The question is which strain along [001] under uniaxial stress gives InCuW2O8 (P2) a minimum direct gap of 0.677 eV, with a tolerance of 0.006 eV. Runs with PBE in SIESTA settle it. We can run the calculation only at -2, -1, 0, +1 and +2 %.

We start the search at 0 %, which gives 0.634 eV. The value falls short of the target, and one point alone gives no direction. We therefore run at +1 % and find 0.599 eV. A straight line through the two latest runs meets the target near -1.2 %. The closest setting on offer is -1 %. It returns 0.673 eV. This lies within the tolerance, and the search ends after three runs.

All runs from the preceding discussion appear in the table below in the order of their execution.

```json
[
  {"strain (%)": 0, "minimum direct gap (eV)": 0.634},
  {"strain (%)": 1, "minimum direct gap (eV)": 0.599},
  {"strain (%)": -1, "minimum direct gap (eV)": 0.673}
]
```